Which of the crystals of space group I-42m has the Young's modulus we are after?

Here we search for a Young's modulus of 40 GPa, within 2 GPa, among 11 crystals of space group I-42m. Candidates are calculated one at a time with MACE-MPA-0 in MACE. The table below lists the volume per atom for each candidate, taken from earlier calculations.

| candidate | volume per atom (Å³) |
|---|---|
| Li2HgSiSe4 | 24.7 |
| ScGaAg2S4 | 23.4 |
| In2CdGeAs4 | 28.1 |
| Mn4CoNiCu2Sb4 | 17.9 |
| TiMnCu2S4 | 19.6 |
| LiMg2InS4 | 23.2 |
| In2CdGeSb4 | 34.4 |
| KMg2InS4 | 25.9 |
| Cu2GeO4 | 12.5 |
| GaInAg2S4 | 23.7 |
| Na4ZnCdFe2As4 | 20.4 |

To choose the next candidate, we use a trend seen in earlier results for crystals of space group I-42m: those with a larger volume per atom mostly have a lower Young's modulus.

Our first run is for KMg2InS4, which gives 31 GPa. That is too low, so the next candidate should have a smaller volume per atom: GaInAg2S4, with 23.7 Å³. It gives 49 GPa. A straight line through the last two results puts the target at a volume per atom of about 24.8 Å³. Of the remaining candidates, Li2HgSiSe4 (24.7 Å³) comes nearest, and it gives 39 GPa. That is close enough to the target of 40 GPa, so the search ends with this crystal after three runs.